### Screening of crystals that contain antimony for a target Debye temperature

Which of 11 crystals that contain antimony has a Debye temperature of 279.3 K, within 10.0 K? The Debye temperature is calculated with PET-OMAD-S in UPET, one candidate at a time.

Each candidate is listed with its mean atomic mass, which is known beforehand.

| candidate | structure | mean atomic mass (u) |
|---|---|---|
| B2SbAs | R3m | 55 |
| BiSb3Te4S2 | Cm | 115 |
| GaIn3Sb3As | Amm2 | 107 |
| AlIn2Sb3 | Imm2 | 104 |
| Li3SbO4 | Pmn2_1 | 26 |
| Al2In2Sb3As | Pm | 90 |
| GaBSbAs | Immm | 69 |
| Ga4SbAsP2 | Pm | 67 |
| Ga3BiSbP | P3m1 | 95 |
| Ca2AlSb | Amm2 | 57 |
| Ag6SbPS6 | R3 | 71 |

The choice is guided by earlier results for crystals that contain antimony, in which the Debye temperature is mostly lower where the mean atomic mass is higher. The first candidate is GaBSbAs, and its Debye temperature comes out as 257.7 K. As the value lies below the target, Ca2AlSb is selected, having a lower mean atomic mass of 57 u. It gives 283.7 K. The crystal looked for is thus identified, its result matching the target of 279.3 K.